# Target ionisation energy among sheets that contain tungsten

The aim is to find, among 10 sheets that contain tungsten, a crystal whose ionisation energy is 4.96 eV within 0.06 eV. Each candidate is calculated in turn with r2SCAN+D3(BJ) in the unnamed code.

For each candidate, the mean nearest-neighbour distance has been calculated before. These values are summarised in the table that follows.

| candidate | form | mean nearest-neighbour distance (Å) |
|---|---|---|
| WS2 | single layer | 2.406 |
| WMoTe4 | single layer | 2.720 |
| WTeSe | 2 layers | 2.600 |
| WMoTe2S2 | single layer | 2.507 |
| HfW2O8 | 3 layers | 1.790 |
| WMoSe2S2 | 2 layers | 2.444 |
| WSeS | single layer | 2.443 |
| Cu2WS4 | 3 layers | 2.250 |
| WMo2S6 | single layer | 2.401 |
| WMoO4 | 5 layers | 2.018 |

Among sheets that contain tungsten, a larger mean nearest-neighbour distance mostly goes with a lower ionisation energy. This is known from earlier results. We use it to choose the next candidate.

The search starts with Cu2WS4, which gives 5.87 eV. Too high a result calls for a larger mean nearest-neighbour distance. The candidate WSeS, at 2.443 Å, gives 5.57 eV. The value lies above the target. The next choice is WTeSe, with a larger mean nearest-neighbour distance of 2.600 Å. It gives 4.92 eV. The crystal therefore meets the target. No further candidates were examined.